The biaxial strain in the (001) plane at which the minimum optical phonon frequency of ScAlN2 (P-4m2) reaches 259.1 cm⁻¹ within 0.8 cm⁻¹ is sought. It is determined by PBEsol calculations with Quantum ESPRESSO 7.5. Runs are restricted to -2.4, -1.6, -0.8 and 0 %, and no other settings can be used.

The calculation at 0 % yields 269.7 cm⁻¹. A result above the target was obtained at the very first setting, which lay at one end of the range. Only one direction was therefore left open, and −0.8 % was run next, giving 264.3 cm⁻¹.

A straight line through the last two runs reaches the target at about −1.57 %. The nearest available setting is −1.6 %, which gives 258.7 cm⁻¹. This is within the tolerance, and the search ends.